### Finding a target substitution energy among bromine-doped crystals

Question: which of these 11 bromine-doped crystals reaches a substitution energy of -0.25 eV, within 0.04 eV? We answer it with PET-OMat-S in UPET, one candidate per run.

Earlier calculations give the distance to the site's neighbours of each candidate. The table lists them.

```
candidate,crystal structure,defect,mean distance to neighbours (Å)
Mg2Cd3Te3Se2,Cm,"Br-doped, cell of 30 atoms",2.9978
Ge2Se3S,C2,"Br-doped, +2% biaxial strain in the (100) plane, cell of 36 atoms",2.5883
ZrTe,NiAs type,"Br-doped, cell of 36 atoms",2.9150
Sn3TeSe2,P-3m1,"Br-doped, cell of 24 atoms",3.2344
Mg2ZnCdS4,R3m,"Br-doped, cell of 32 atoms",2.7089
Ag3SeNO3,R3c,"Br-doped, cell of 32 atoms",1.9104
PdSe2,Pa-3,"Br-doped, cell of 24 atoms",2.8030
GaAs,zinc blende,"Br-doped, cell of 54 atoms",2.8288
Mn2SeS,R-3m,"Br-doped, cell of 28 atoms",2.8335
MgZnSe2,P3m1,"Br-doped, cell of 36 atoms",2.8022
CdCl2,–,"Br-doped, sheet, cell of 36 atoms",2.7998
```

For bromine-doped crystals, earlier results show that a larger distance to the site's neighbours mostly goes with a lower substitution energy. We use this to pick the next candidate. The first candidate is Br-doped Ge2Se3S. The calculation gives 0.08 eV. The result is too high, so we go to a larger distance to the site's neighbours. The next candidate is Br-doped Mg2ZnCdS4 (distance to the site's neighbours 2.7089 Å). We get 0.78 eV. The rule of thumb fails for Br-doped Mg2ZnCdS4. Its result moved away from the target. So the distance to the site's neighbours alone does not decide it. We go on. Since the result was too high, the next candidate needed a larger distance to the site's neighbours. I chose Br-doped Mg2Cd3Te3Se2, with 2.9978 Å, and got -0.22 eV. The search ends here, after three runs. This is the crystal we looked for.